## Finding the strain along [100] under uniaxial stress for a target mean nearest-neighbour distance in AlInAsP (Pmm2)

At which strain along [100] under uniaxial stress does the mean nearest-neighbour distance of AlInAsP (Pmm2) reach 2.481 Å, within 0.001 Å? We answer this with PBE calculations in VASP 6.6.1. Runs are only possible at the settings -2, -1, 0, +1 and +2 %.

A first run at 0 % yields 2.476 Å. The current result is too low, and stretching a crystal usually moves its atoms apart. The search therefore moves to +1 % and obtains 2.481 Å. This meets the target of 2.481 Å within tolerance, and the search ends after two runs in total.